The biaxial strain in the (001) plane needed for a given density of TeO2 (P4_12_12)

The question here is at which biaxial strain in the (001) plane the density of TeO2 (P4_12_12) reaches 5.54 g/cm³, within 0.01 g/cm³. Calculations with HSE06 in VASP answer it. Since the calculations can only be done at 0, +1, +2 and +3 %, the question really comes down to which of these settings gets closest.

A first run at 0 % gives 5.84 g/cm³.
The current result is too high, and stretching a crystal usually lowers its density. Putting those two together, the next setting to try was +2 %. It gave 5.63 g/cm³.
From the last two runs, a linear estimate gives about +2.9 %. Taking the nearest available setting, +3 %, the result is 5.54 g/cm³.
This result is within the tolerance, which ends the search.

Here are the same runs again as a table, in the order they were done.

<table>
<tr><th>strain (%)</th><th>density (g/cm³)</th></tr>
<tr><td>0</td><td>5.84</td></tr>
<tr><td>2</td><td>5.63</td></tr>
<tr><td>3</td><td>5.54</td></tr>
</table>